The task is to find the share of Ge replaced by Sn at which the heat capacity at 300 K of CaGaGeH (P3m1) reaches 20.22 J/(K·mol of atoms), within 0.06 J/(K·mol of atoms). Calculations with PBEsol in VASP 6.6.1 answer it. Only 0, 33.3, 66.7 and 100 % can be used. Other settings are not available for runs.

The search starts at 66.7 %. The result is 20.38 J/(K·mol of atoms). That is too high. The direction is not yet known. A second run goes at 100 %. It gives 20.62 J/(K·mol of atoms). The last two runs define a straight line. It meets the target near 45 %. The run is made at 33.3 %, the nearest setting, and gives 20.09 J/(K·mol of atoms). The target, 20.22 J/(K·mol of atoms), sits between two neighbouring settings. These are 33.3 % and 66.7 %. Each result is outside the tolerance. 33.3 % gives the nearer value, 20.09 J/(K·mol of atoms). Interpolating between them gives roughly 48 %.